## Finding the pressure that gives AlSb (zinc blende) the wanted band gap

The task is to find out at which pressure the band gap of AlSb (zinc blende) equals 1.45 eV, within 0.01 eV, using calculations with r2SCAN in the unnamed plane-wave code. For this question, the runs are limited to -2, -1, 0, 0.9, 2.1, 4.5, 9, 15, 22.5 and 30 GPa. Other settings cannot be computed here.

We start at 0 GPa and get 1.51 eV. The result is too high, but a single run does not show which way to move. A second run at 15 GPa gives 1.17 eV. The linear estimate from the last two runs is about 2.65 GPa. The closest setting we can use is 2.1 GPa, which gives 1.46 eV. This result is within the tolerance, and we are done after three runs.